**Biaxial strain in the (001) plane as a route to a target minimum optical phonon frequency in GeO2 (rutile)**

Calculations with LDA in CP2K are used to find at which biaxial strain in the (001) plane the minimum optical phonon frequency of GeO2 (rutile) comes to 183.56 cm⁻¹, within 2.00 cm⁻¹. Runs could be performed at -2, -1, 0, +1 and +2 % and at no other settings.

To begin with, a run at 0 % gives 143.85 cm⁻¹. The value falls short of the target, and with only one run the direction is unknown. A second run at +2 % gives 184.29 cm⁻¹. Since this is within the tolerance of the target value, the search was complete after two runs. By interpolation, the value would be exactly 183.56 cm⁻¹ at about +1.96 %.